Looking for a target transverse speed of sound among crystals that contain gallium

Out of 11 crystals that contain gallium, we want the one with a transverse speed of sound of 3.76 km/s, give or take 0.09 km/s. Each candidate gets its own PET-OMAD-S run in UPET 0.3.1.

Each candidate has a known volume per atom from earlier calculations. They are listed below.

| candidate | volume per atom (Å³) |
|---|---|
| Al3Ga3Sb2As3P (Cm) | 24.114 |
| Al2GaInN4 (P-42m) | 11.852 |
| LiGa (Fd-3m) | 14.569 |
| Ga3SbAsP (P3m1) | 23.605 |
| AlGaInN3 (P3m1) | 12.399 |
| Sc2GaCu3O6 (C2/m) | 12.021 |
| Y2GaSn2As (Amm2) | 22.981 |
| Ga6Sb5P (Cm) | 26.922 |
| V2AlGaO8 (P-1) | 9.491 |
| ScAlGaN3 (I4mm) | 9.748 |
| GaAlSb2 (R-3m) | 23.160 |

Here is a useful trend. Among crystals that contain gallium, when the volume per atom is larger, the transverse speed of sound is mostly lower. Earlier results show this. We follow it.

1. We start with LiGa. Its transverse speed of sound comes out at 2.44 km/s.
2. The value is too low, so we move to a smaller volume per atom. We take V2AlGaO8 (9.491 Å³) and get 4.28 km/s.
3. Draw a straight line through the last two results. Target at a volume per atom of about 10.926 Å³. So we take Al2GaInN4, whose volume per atom is 11.852 Å³. That gives 4.11 km/s.
4. Too high. So next we want a larger volume per atom. That's AlGaInN3, at 12.399 Å³. It gives 3.72 km/s.

That is close enough to 3.76 km/s. We are done after four runs.